A target volume per atom of 21.072 Å³, with a tolerance of 0.040 Å³, is set for Zn2CdS3 (P3m1). The required biaxial strain in the (0001) plane is located by calculations with PBEsol in VASP 6.6.1. The available settings are limited to -1.6, -0.8, 0, +0.8 and +1.6 %.

A first run is made at 0 % and gives 20.994 Å³.
Because stretching a crystal usually gives it more volume, and the value so far is too low, the search was moved to +0.8 %. A value of 21.217 Å³ was found.
Neither 0 % nor +0.8 % gives a result within the tolerance, although the target of 21.072 Å³ lies between them and no setting exists between the two. The best of them is 0 %, at 20.994 Å³. A straight line between their results meets 21.072 Å³ at about +0.28 %.